# Screening crystals of space group I-4m2 for a specified band gap

The aim is to identify, among 12 crystals of space group I-4m2, a crystal whose band gap is 3.07 eV to within 0.20 eV. Candidates are calculated one after another with G0W0@PBE using VASP. Structural relaxation was carried out separately, with PBE, before the properties were computed. The candidates and their known mean atomic mass are as follows.

| candidate | mean atomic mass (u) |
|---|---|
| Al2GaAs3 | 58 |
| ZrHfSi2O8 | 38 |
| Al2GaAs2P | 51 |
| ZrSiO4 | 31 |
| AlGa2Sb3 | 89 |
| Si5Ge | 36 |
| AlGa2As3 | 65 |
| TaNbB2O8 | 35 |
| AlGa2P3 | 43 |
| Sc2AlN3 | 26 |
| TaAlO4 | 45 |
| AlGa2N3 | 35 |

For crystals of space group I-4m2, earlier results indicate that mean atomic mass and band gap mostly move in opposite directions. Candidates with a higher mean atomic mass are therefore expected to have a smaller band gap.

For Si5Ge, the first crystal calculated, the band gap is 1.06 eV. Since the result is below target, Sc2AlN3 is chosen for its lower mean atomic mass of 26 u. It gives 3.17 eV. The search therefore ends with this crystal, having required two runs in total.